In this exercise, the strain along [11-20] under uniaxial stress is varied until the uniaxial stress of NbWC (P3m1) lies within 0.300 GPa of -1.437 GPa. The uniaxial stress is calculated with PET-OMAD-S in UPET. Keep in mind that calculations are possible at -1, -0.5, +0.5 and +1 % only.

The search begins at -1 %, which gives -3.144 GPa. So far the result is too low, and it is known that more stretching needs more tensile stress. The search therefore continues with -0.5 % and obtains -1.586 GPa. This result lies within the tolerance, and the search ends here.